## Screening point defects in crystals that contain sulfur by change in volume per atom

We are looking among 11 point defects in crystals that contain sulfur for one with a change in volume per atom of 0.6 %, give or take 0.1 %. Candidates are calculated one by one with r2SCAN+D3(BJ) in the unnamed code.

From earlier calculations, the candidates have the following values of distance to the site's neighbours:

| candidate | crystal structure | defect | mean distance to neighbours (Å) |
|---|---|---|---|
| Nb2PdSe2S4 | C2/m | Al-doped, cell of 45 atoms | 2.37 |
| In2Ag2Se3S | C2 | Sb-doped, cell of 32 atoms | 2.73 |
| NbW2Se2S4 | Cm | Br-doped, cell of 27 atoms | 2.59 |
| GaIn3Se3S | P3m1 | Si-doped, cell of 32 atoms | 2.44 |
| Sn2TeSeS2 | Cm | Br-doped, cell of 24 atoms | 2.94 |
| CdS | wurtzite | Lu-doped, cell of 36 atoms | 2.55 |
| Zn5HgSeS5 | P3m1 | P-doped, cell of 48 atoms | 2.30 |
| Zr3PtTe4S4 | Pm | Br-doped, cell of 24 atoms | 2.99 |
| In8TeSe6S | Cm | 12.5% Zn | 2.50 |
| Cd3SeS2 | P-3m1 | As-doped, cell of 24 atoms | 2.74 |
| MoS2 | P6_3/mmc | Zn-doped, cell of 54 atoms | 2.49 |

Among point defects in crystals that contain sulfur, those with a larger distance to the site's neighbours mostly have a larger change in volume per atom as well, judging by earlier results. That shapes which candidate we try.

1. We start with Br-doped Zr3PtTe4S4. Its change in volume per atom is 1.5 %.
2. Since the value is too high, we try Br-doped Sn2TeSeS2, which has a smaller distance to the site's neighbours of 2.94 Å. Result: 2.8 %.
3. The result for Br-doped Sn2TeSeS2 moved away from the target, against the rule of thumb, so distance to the site's neighbours is clearly not the whole story. We carry on. Since the value is too high, we try Lu-doped CdS, which has a smaller distance to the site's neighbours of 2.55 Å. Result: 1.6 %.
4. Too high. Next is Al-doped Nb2PdSe2S4, whose distance to the site's neighbours is smaller at 2.37 Å, and it gives 0.5 %.

The search is done, since this crystal is the match. Total: four runs.